The task is to find the pressure at which La2SnS2N2 (P-6m2) has a lattice parameter a of 3.637 Å, within 0.002 Å. I use PBEsol calculations in VASP 6.6.1 for it. I can run the calculations at 0, 1, 2 and 3 GPa and at no other settings.

The first run, at 0 GPa, gives 3.678 Å. So far the value comes out too high. I choose 2 GPa next because pressure usually shortens the lattice parameters, and it gives 3.650 Å. A straight line through the last two results points to about 2.9 GPa. I run 3 GPa, the closest setting available, and it gives 3.637 Å. That result is close enough to 3.637 Å, and the search ends after three runs.